### Locating the pressure at which FeSi (P2_13) reaches a target density

The question here is at which pressure the density of FeSi (P2_13) reaches 6.63 g/cm³, within 0.02 g/cm³. We answer it with PBEsol calculations in VASP. The choice is limited to 0, 4, 8 and 12 GPa. Runs at other settings are not possible.

The first run, at 0 GPa, gives 6.52 g/cm³. The result so far is too low, and pressure raises the density. On that basis the search continues with 4 GPa, which returns 6.62 g/cm³. With this result inside the tolerance, the search is complete. It took two runs in total.